Here we search for the biaxial strain in the (001) plane that gives HfTiNb2N4 (P2/m) a volume per atom of 10.73 Å³, within 0.02 Å³, using PBE in VASP. Keep in mind that runs can be done at -1.5, -0.75, 0, +0.75 and +1.5 % and nowhere in between.

At +1.5 %, the first result is 10.91 Å³. The current value is too high. Since stretching a crystal usually gives it more volume, we choose +0.75 %, and the result is 10.82 Å³. A linear estimate from the last two runs points to about 0.00 %, so we run at 0 %, the closest setting, and get 10.74 Å³. This meets the target within the tolerance, and the search ends.

The following table summarises each run in the order of calculation.

```
strain (%)  volume per atom (Å³)
1.5                        10.91
0.75                       10.82
0                          10.74
```